**Searching among crystals of space group Pmm2 for a target Debye temperature**

To find the crystal among 12 crystals of space group Pmm2 whose Debye temperature is 466.90 K, within 10.00 K, the candidates were calculated one by one with UPET 0.3.1 at the PET-OMat-S level.

From earlier calculations, the volume per atom is available for every candidate, as shown in the following table.

```
candidate   volume per atom (Å³)
CoIrSiGe                   13.40
Al4NiRhRu2                 13.19
TiGa2InSb4                 32.19
Ca2NbFeO6                  12.96
Ta3VP4                     15.34
Fe2Ni3Pt3                  13.10
NiPd2Rh                    14.02
PtIrSi2                    14.41
MnIrB4                      8.59
MnCo2Pt                    12.77
TaWCN                      10.83
Fe3NiPdPt                  13.04
```

The choice of candidates was guided by earlier results for crystals of space group Pmm2, which show that those with a larger volume per atom mostly have a lower Debye temperature.

The first candidate is MnIrB4, whose Debye temperature comes out as 643.47 K.

Since the result is too high, I chose a crystal with a larger volume per atom next, namely Ta3VP4 (15.34 Å³), and it gives 466.69 K.

That is within the tolerance, which identifies this crystal as the one being searched for.